### Search over biaxial strain in the (001) plane for a target density in Cu3AgAs4S4 (Pm)

Using PBEsol in VASP 6.6.1, the biaxial strain in the (001) plane is varied until the density of Cu3AgAs4S4 (Pm) lies within 0.009 g/cm³ of 5.137 g/cm³. The available settings were limited to -3, -2, -1 and 0 %.

At −3 %, the first run yields 5.257 g/cm³. It is known that stretching a crystal usually lowers its density. With the current value too high, this points to −2 %, and the result there is 5.197 g/cm³. According to a straight line through the two latest runs, the target should be met near −1.0 %. The nearest setting, −1 %, gives 5.136 g/cm³. That result lies close enough to 5.137 g/cm³, so no further run is needed.